At which thickness of a film with (010) faces does the mean nearest-neighbour distance of Ta3CN2 (Cm) reach 2.0891 Å, within 0.0005 Å? Calculations with PBEsol in the unnamed code answer this. Calculations are available only at the following settings: 4.4, 5.9, 7.4 and 8.9 Å.

A first run at 4.4 Å yields 2.0876 Å. Since the first run already sat at one end of the range of settings and its value was too low, the remaining candidates all lie on one side of it. Of these, 7.4 Å comes next, and it gives 2.1205 Å. Since the target falls between the values at 4.4 Å and 7.4 Å, we try 5.9 Å, which lies between them, and obtain 2.0888 Å. The result lies within the tolerance, so no further runs are needed.